The search looked for a shear modulus of 31 GPa, within 1 GPa, among 10 crystals of the Cu3Au type that contain palladium. Each candidate was calculated in turn in UPET 0.3.1 at the PET-MAD-S 1.6 level. Earlier calculations had given the volume per atom for each candidate, listed in the table below.

\begin{tabular}{lr}
\hline
candidate & volume per atom (Å³) \\
\hline
LaPd3 & 18.495 \\
AgPd3 & 15.522 \\
Cd3Pd & 18.641 \\
Cu3Pd & 12.362 \\
AuPd3 & 15.648 \\
Au3Pd & 17.079 \\
LuPd3 & 16.631 \\
Ag3Pd & 16.737 \\
ScPd3 & 15.689 \\
Pd3Sn & 16.054 \\
\hline
\end{tabular}

Earlier results for crystals of the Cu3Au type that contain palladium showed that those with a larger volume per atom mostly had a lower shear modulus, and this guided the choice of candidates.

1. The calculation for Au3Pd, the starting candidate, gave 29 GPa.
2. Too low. The search moved to a smaller volume per atom and chose LuPd3, at 16.631 Å³, which gave 53 GPa.
3. A linear estimate from the last two results placed the target near a volume per atom of 17.042 Å³. The closest candidate left was Ag3Pd, with 16.737 Å³, which gave 31 GPa.

With this result the crystal sought was found, and no further candidates were calculated.